At what share of N replaced by C does the volume per atom of TiN (rock salt) come to 9.55 Å³, within a tolerance of 0.03 Å³? Calculations with PET-OMAD-S in UPET are used to find out. For this question the available runs cover 0, 25, 50, 75 and 100 % only.

The first run, at 100 %, gives 9.89 Å³. Too high at the extreme setting, so the next run moves inward. At 75 % the result is 9.72 Å³.

By a linear estimate from the last two runs, the target should lie near 50 %. Using the closest available setting, 50 %, gives 9.55 Å³. This result lies within the tolerance, and the search ends.